The aim is to identify, among 10 crystals of space group I4/mmm, one with a basal-plane product of resistivity and mean free path of 5.9 ×10⁻¹⁶ Ω m² (within 0.3 ×10⁻¹⁶ Ω m²), calculating candidates one after another with PBEsol in the unnamed plane-wave code. The Fermi velocity of each candidate, known from earlier calculations, is listed in the following table.

| candidate | mean Fermi velocity (×10⁵ m/s) |
|---|---|
| Au2Pd | 9.19 |
| InAu2 | 11.24 |
| AlCuPt2 | 9.47 |
| AlCuPd2 | 9.97 |
| V2Mo | 4.15 |
| Nb2Mo | 5.63 |
| Hf2Mo | 3.25 |
| Ti2Mo | 2.63 |
| In | 16.08 |
| AgAu2 | 11.87 |

The choice of candidates was guided by earlier results for crystals of space group I4/mmm, in which those with a higher Fermi velocity mostly show a larger basal-plane product of resistivity and mean free path. For AlCuPt2, the first candidate, the result is 13.8 ×10⁻¹⁶ Ω m². Too high. A crystal with a lower Fermi velocity is chosen, Ti2Mo (2.63 ×10⁵ m/s), and gives 5.2 ×10⁻¹⁶ Ω m². From a straight line through the two most recent results, the target corresponds to a Fermi velocity of roughly 3.19 ×10⁵ m/s. The nearest remaining candidate, Hf2Mo (3.25 ×10⁵ m/s), gives 6.0 ×10⁻¹⁶ Ω m². This crystal is therefore the one sought, and the search ends here.